Goal: find the biaxial strain in the (001) plane at which the mean nearest-neighbour distance of ScGa2Mo (Pmm2) reaches 2.7739 Å, within 0.0020 Å. We run PBEsol calculations in VASP. The only settings we can calculate are -1, 0, +1 and +2 %.

First run at 0 %: 2.7616 Å.

The current value is too low. Because stretching a crystal usually moves its atoms apart, the search continues with +1 % and gets 2.7737 Å.

This is within the tolerance, so the search stops here.